# C (diamond): adjusting the biaxial strain in the (001) plane to reach a given band gap

We want to know the biaxial strain in the (001) plane for which the band gap of C (diamond) comes to 5.10 eV within 0.01 eV. Calculations with HSE06@PBE, carried out in GPAW 26.7.0, will tell us. The crystal structures used here had been relaxed beforehand with PBEsol. Keep in mind that runs are available only at -2.25, -1.5, -0.75 and 0 %, so the answer has to be one of these values.

As a starting point we take 0 %, and the result is 5.28 eV.

Since the first run already sat at an end of the range and came out too high, the search can only move the other way. -1.5 % gives 5.09 eV.

Since the value now falls within the tolerance, no further runs are needed, and the search finishes after two runs.